For InTe (rock salt), the strain along [111] under uniaxial stress is sought at which the uniaxial stress comes to -0.5 GPa (within 0.1 GPa). Calculations with r2SCAN in VASP 6.6.1 were used for this. Only a fixed set of settings can be used for the runs, namely -2.4, -1.2, +1.2 and +2.4 %.

The first run, at -2.4 %, gives -1.0 GPa. The value so far is too low. Since more stretching needs more tensile stress, the next run uses +1.2 %, which gives 0.5 GPa. From a straight line through the two most recent results, the target should be met near -1.2 %. The run was made at -1.2 %, the nearest possible setting, giving -0.5 GPa. The target of -0.5 GPa is thus met within tolerance, and the search stops here.